### Crystals of space group C2/m: screening for a target formation energy

Among 10 crystals of space group C2/m, we look for a formation energy of -2.0007 eV/atom within 0.0700 eV/atom, running SevenNet-l3i5 calculations in SevenNet 0.13.0 for one candidate at a time.

The following table collects the mean nearest-neighbour distance of the candidates from earlier calculations.

```json
[
  {"candidate": "HfTa3O8", "mean nearest-neighbour distance (Å)": 2.04},
  {"candidate": "Mg2Zn3O5", "mean nearest-neighbour distance (Å)": 2.13},
  {"candidate": "CoRu5Sn6", "mean nearest-neighbour distance (Å)": 2.67},
  {"candidate": "Lu3In2P5", "mean nearest-neighbour distance (Å)": 2.75},
  {"candidate": "Sc2Ge2O7", "mean nearest-neighbour distance (Å)": 1.82},
  {"candidate": "HfTi4N5", "mean nearest-neighbour distance (Å)": 2.11},
  {"candidate": "Ti4NbN5", "mean nearest-neighbour distance (Å)": 2.12},
  {"candidate": "Mg4Zn2CdO7", "mean nearest-neighbour distance (Å)": 2.10},
  {"candidate": "Sr2RuSnO6", "mean nearest-neighbour distance (Å)": 2.13},
  {"candidate": "K2CuF4", "mean nearest-neighbour distance (Å)": 2.20}
]
```

For crystals of space group C2/m, earlier results show that the formation energy mostly rises with the mean nearest-neighbour distance, with a larger mean nearest-neighbour distance giving a higher formation energy. This steers the search. We start with Ti4NbN5, which gives -1.6153 eV/atom. To bring the value down, we take HfTa3O8, a crystal with a smaller mean nearest-neighbour distance of 2.04 Å. The result is -2.7674 eV/atom. By linear estimate from the last two results, the target lies near a mean nearest-neighbour distance of 2.09 Å. The closest remaining candidate, Mg4Zn2CdO7 at 2.10 Å, gives -2.0211 eV/atom. This is the crystal in question, and the search ends after three runs.